A minimum optical phonon frequency of 19 cm⁻¹, within 1 cm⁻¹, is wanted from one of 8 crystals of space group P6_3mc that contain selenium. Calculations with Stillinger-Weber in LAMMPS 22 Jul 2025 test the candidates one after another.

The volume per atom of every candidate is known from earlier calculations. The table lists them.

```
candidate,volume per atom (Å³)
Cd4HgSe5,27.8
Hg2SeS,26.6
Hg3TeSe2,29.9
ZnHgSe2,25.3
ZnCdSe2,25.1
Zn2SeS,21.4
Zn3Te2Se,26.5
Cd2SeS,26.2
```

A guide for crystals of space group P6_3mc that contain selenium: when the volume per atom is larger, the minimum optical phonon frequency is mostly lower. Earlier results show this.

We start with Zn3Te2Se, which gives 32 cm⁻¹. Since the value is too high, the next candidate has a larger volume per atom. That is Hg3TeSe2, with 29.9 Å³. Its result is 20 cm⁻¹. This is the crystal we looked for.